The task is to find, among 13 films that contain antimony, one whose ionisation energy is 5.27 eV to within 0.05 eV. Each candidate is calculated in turn with HSE06@PBE in GPAW. The crystal structures were relaxed beforehand with a different method, r2SCAN. From earlier calculations we already know the band gap of every candidate. These values are collected in the following table.

\begin{tabular}{lrrr}
\hline
candidate & crystal structure & film & band gap (eV) \\
\hline
Al4SbAs3(010) & Cm & 8.2 Å & 1.679 \\
Al2SbP(11-20) & P3m1 & 18.4 Å & 1.293 \\
Al6SbAs3P2(010) & Cm & 6.1 Å & 1.554 \\
Al5SbAs3P(010) & Cm & 4.1 Å & 2.619 \\
Li9Bi2Sb(001) & Immm & 14.0 Å & 1.280 \\
AlSb(11-20) & wurtzite & 8.7 Å & 1.862 \\
NaSbO3(11-20) & R-3 & 8.0 Å & 3.714 \\
Ga3Sb2P(100) & Imm2 & 8.3 Å & 1.421 \\
Al2InSb3(11-20) & P3m1 & 8.9 Å & 1.363 \\
AlIn2Sb3(010) & Imm2 & 20.3 Å & 1.143 \\
AlIn2Sb2As(010) & Imm2 & 13.2 Å & 0.956 \\
Al4GaSb5(010) & Imm2 & 10.9 Å & 1.115 \\
AlInSbP(11-20) & R3m & 8.5 Å & 1.708 \\
\hline
\end{tabular}

Earlier results for films that contain antimony suggest a trend: a larger band gap usually comes with a higher ionisation energy. The choice of candidates follows this trend.

Our first calculation is for NaSbO3(11-20), with a result of 8.25 eV. To bring the result down, we pick a crystal with a smaller band gap, namely Ga3Sb2P(100) at 1.421 eV. The calculation gives 5.10 eV. The linear estimate gives a band gap of about 1.545 eV. The nearest candidate left is Al6SbAs3P2(010), whose band gap is 1.554 eV, and its result is 5.71 eV. After three runs, the search ends without a match. The results so far, together with the rule that guided the search, place the wanted crystal at a band gap between 1.421 eV and 1.554 eV, but none of the untried candidates falls in that range. The closest result was that of Ga3Sb2P(100), at 5.10 eV.